The formation energy is to be calculated, candidate by candidate, for 14 crystals that contain cadmium until one matches -0.79 eV/atom within 0.07 eV/atom. All runs use r2SCAN in GPAW 26.7.0. The table lists each candidate with its known mean atomic mass.

```
candidate              mean atomic mass (u)
CdCu2SiTe3Se (Cm)                        91
NaCdCO3F (P-6m2)                         31
Cd2SiSnAs4 (Ama2)                        84
ZnBe5Cd3Hg3S12 (P31m)                    60
MgZn2CdO4 (Pm)                           41
ZnCd4HgTe6 (Pm)                         123
ZnCd3TeSe2S (Amm2)                       90
ZnGa4CdSe8 (C2)                          78
CdHgAs2P2 (C2)                           87
Ga2CdGeAs4 (I-42m)                       78
Cd3AsP (Cmme)                            89
ZnCd3PbTe4Se (C222)                     120
Zn3CdTe2S2 (P3m1)                        78
MgCdSe2 (P3m1)                           74
```

Earlier results for crystals that contain cadmium show that a higher mean atomic mass mostly goes with a higher formation energy, which guides the choice of candidates. First, MgZn2CdO4 is calculated, yielding -1.80 eV/atom. The result falls short of the target. We turn to Cd2SiSnAs4, whose mean atomic mass is higher at 84 u, and obtain -0.16 eV/atom. The value is too high. Next comes ZnBe5Cd3Hg3S12, with a lower mean atomic mass of 60 u, giving -0.74 eV/atom. With the target of -0.79 eV/atom met, this crystal is the one sought, found after three runs.